Which of 11 films with (100) faces has an ionisation energy of 5.16 eV, within 0.08 eV? To find out, I calculated the ionisation energy of the candidates one at a time with PBE in the unnamed code. As a starting point, here are the mean nearest-neighbour distances of the candidates from earlier calculations.

| candidate | crystal structure | film | mean nearest-neighbour distance (Å) |
|---|---|---|---|
| CuAsS(100) | Pnma | 5.7 Å | 2.243 |
| BeCdSn2P4(100) | I-4 | 11.3 Å | 2.332 |
| In5AsP4(100) | Imm2 | 6.4 Å | 2.571 |
| In2SbAs(100) | P-4m2 | 11.4 Å | 2.744 |
| Al9SbAs2N6(100) | – | 10 Å, Sb at the surface | 1.979 |
| Sr4As2O(100) | I4/mmm | 4.9 Å | 2.747 |
| Mg2SnO4(100) | Pbam | 10.4 Å | 2.016 |
| MgZn3Cd2O6(100) | C2 | 5.1 Å | 1.951 |
| BaZrO3(100) | I4/mcm | 9.0 Å | 2.161 |
| BiSbSe3(100) | Pnma | 17.4 Å | 2.722 |
| Sr3Ca3Ti6S4O14(100) | – | 8 Å, S at the surface | 2.080 |

The search was guided by a trend seen in earlier results for films with (100) faces, namely that a larger mean nearest-neighbour distance mostly comes with a lower ionisation energy.

1. For Sr3Ca3Ti6S4O14(100), the first candidate, the result was 7.00 eV.
2. Since this exceeds the target, I turned to a crystal with a larger mean nearest-neighbour distance, namely In5AsP4(100) (2.571 Å), and obtained 5.15 eV.

That result identifies the crystal I was looking for, and no further candidates were examined.